Tuning the density of SnPbSeS (R3m) by varying the biaxial strain in the (0001) plane

The task is to find the biaxial strain in the (0001) plane at which SnPbSeS (R3m) has a density of 6.684 g/cm³, within 0.010 g/cm³. For this, calculations are made with PET-MAD-S 1.6 in UPET. Runs are restricted to a fixed set of settings, namely -2, -1, 0, +1 and +2 %.

The search is started at +2 %, where 6.581 g/cm³ is obtained. The result obtained so far is too low. This can be corrected by using the fact that stretching a crystal usually lowers its density. On that basis +1 % is chosen, giving 6.637 g/cm³. If a straight line is drawn through the last two results, the target is reached at about +0.2 %. The run is made at the nearest available setting, 0 %, and gives 6.691 g/cm³. The required accuracy has been reached, and the search is finished with three runs.